The task is to find, among 13 crystals that contain aluminium, a crystal whose maximum zone-centre phonon frequency without LO shift is 945.50 cm⁻¹ within 20.00 cm⁻¹. We use PBEsol in VASP and calculate one candidate after the other. The table below lists the bulk modulus for each candidate, taken from earlier calculations.

```
candidate   structure  bulk modulus (GPa)
AlInSe3           R3c                71.3
AlF3        ReO3 type               131.9
Al4PN3            R3m               148.0
AlGa2P2N           Cm               105.3
AlGaIn2Sb4         Pm                46.5
Al2GaAsN2        P3m1               123.0
Al2Ga3InN6       P31m               183.0
Al4Bi2SbAs      P-42m                51.6
AlB2N3           Imm2               301.9
AlGaIn2Sb4        R3m                46.9
LiAl2Pd       Heusler               114.2
Sc2AlN3         I-4m2               162.3
YScAl2N4         P2/m               214.0
```

Earlier results tell us something useful here: among crystals that contain aluminium, the maximum zone-centre phonon frequency without LO shift is mostly higher when the bulk modulus is higher. The choice of candidates follows this trend.

We start with Sc2AlN3. Its maximum zone-centre phonon frequency without LO shift is 696.50 cm⁻¹. Too low. Next is YScAl2N4, whose bulk modulus is higher, at 214.0 GPa. Its result is 676.06 cm⁻¹. With YScAl2N4, the result moved the wrong way. The rule of thumb does not always hold, so other things besides the bulk modulus matter. The search continues. Since we are below the target, we move to a higher bulk modulus and try AlB2N3, with a bulk modulus of 301.9 GPa. This gives 943.78 cm⁻¹. This lies within the tolerance of the target, so we have found our crystal.